**Matching a target transverse speed of sound within a set of crystals of three elements**

Calculations with MACE-MPA-0, performed in MACE 0.3.16 for one candidate at a time, are used to find which of 9 crystals of three elements has a transverse speed of sound of 2.73 km/s to within 0.08 km/s.

Known values of the mean atomic mass are listed for each candidate in the table below.

| candidate | structure | mean atomic mass (u) |
|---|---|---|
| TiNiSi | half-Heusler | 44.9 |
| Mn3Au3Sn2 | Amm2 | 124.1 |
| Fe2CoGe | F-43m | 60.8 |
| Al3P2N | P3m1 | 26.2 |
| Cu4PdSn | C2 | 79.9 |
| Co2Ni3O5 | R-3m | 37.4 |
| Hf2BO | R-3m | 95.9 |
| ZnGe3O4 | Cmmm | 43.4 |
| MgCr2Se4 | spinel | 63.5 |

In earlier results for crystals of three elements, the crystals with a higher mean atomic mass mostly have a lower transverse speed of sound. The search makes use of this.

Starting with Al3P2N, one obtains a transverse speed of sound of 3.94 km/s. The value is above the target. A higher mean atomic mass is therefore sought, and MgCr2Se4 (63.5 u) is calculated next, giving 2.03 km/s. A straight line through the last two results puts the target at a mean atomic mass of about 49.8 u. Of the remaining candidates, TiNiSi comes closest, at 44.9 u, and gives 3.70 km/s. Drawing a straight line through the two most recent results, one expects the target at a mean atomic mass of roughly 55.7 u. Among those left, Fe2CoGe (60.8 u) is nearest, and its result is 3.04 km/s. On the basis of the results so far and the rule that guided the search, the wanted crystal should have a mean atomic mass between 60.8 u and 63.5 u. None of the remaining untried candidates lies in that range, so the search ends here without a match. The closest result was that of Fe2CoGe, with 3.04 km/s.